### Finding a desired formation energy among crystals of 5 elements

We search 12 crystals of 5 elements for a formation energy of −0.49 eV/atom. The tolerance is 0.10 eV/atom. Candidates are calculated one after the other with PBEsol in VASP 6.6.1.

Earlier calculations provide the following values of volume per atom.

| candidate | volume per atom (Å³) |
|---|---|
| NaLaZn2Cd2P4 (Pm) | 20.841 |
| Na2MgSnSe3S (Cm) | 28.591 |
| CaLiHfNbO6 (F-43m) | 12.763 |
| CdAg2SnTe2Se2 (Ama2) | 30.149 |
| Y2ScAlGa4N8 (P3m1) | 13.124 |
| Ga6In6SbAs2P9 (Pm) | 23.707 |
| Al4GaInSb2As4 (Cm) | 25.595 |
| Al3Ga6In2SbP12 (C2) | 21.574 |
| CsRbIn2BrCl5 (Imm2) | 33.054 |
| BaSrHfTiO6 (I-4) | 13.082 |
| CaLi4Ta4PbO14 (Cmmm) | 11.764 |
| BaSrC4S4N4 (C2) | 19.820 |

This trend holds for crystals of 5 elements in earlier results: a larger volume per atom mostly means a higher formation energy. It guides the next choice.

We start with Al3Ga6In2SbP12. It gives −0.29 eV/atom. This is too high, so a crystal with a smaller volume per atom is next: BaSrC4S4N4, with 19.820 Å³. It gives −0.48 eV/atom. This is the crystal sought. In total, two runs were made.